Screening crystals that contain tellurium by Debye temperature

The question is which of 16 crystals that contain tellurium has a Debye temperature of 191.3 K, within 8.0 K. The Debye temperature is calculated for one candidate at a time with PET-MAD-S 1.6 in UPET 0.3.1.

Each candidate's mean atomic mass is already available and appears in the table below.

\begin{tabular}{lrr}
\hline
candidate & structure & mean atomic mass (u) \\
\hline
PtReTe2S2 & Imm2 & 116.8 \\
TlCuTe2 & I-42d & 130.8 \\
Al2Cu2TeS3 & C2 & 50.6 \\
Mg2ZnCd2HgTe6 & C2 & 108.8 \\
Ge7Te6Se & R3 & 96.6 \\
ZnCu2GeTeSe3 & P1 & 78.7 \\
NaBiTeSe & R3m & 109.6 \\
Hg6Te5S & P-4m2 & 156.1 \\
Li3SbTe4 & Cmmm & 81.6 \\
Zn3CdTe2Se2 & Fmm2 & 90.2 \\
Zn4TeO7 & F-43m & 41.8 \\
Cd4HgTe4S & Imm2 & 119.3 \\
GeSnTeSe & P4/mmm & 99.5 \\
Cu4TeSeS2 & P3m1 & 65.6 \\
ZnAlInTe2S2 & C2 & 75.2 \\
Sc8TeSe7 & C2/m & 65.0 \\
\hline
\end{tabular}

For crystals that contain tellurium, those whose mean atomic mass is higher have mostly had a Debye temperature that is lower, according to earlier results. That guides which candidate comes next.

The calculation for Cd4HgTe4S, the first candidate, gives 153.3 K. That is too low, so the next candidate should have a lower mean atomic mass: GeSnTeSe, with 99.5 u. It gives 237.9 K. A linear estimate from the last two results gives a mean atomic mass of about 110.4 u. The closest remaining candidate is NaBiTeSe (109.6 u). Its result is 186.3 K. So this is the crystal that fits the target of 191.3 K. The search ends after three runs.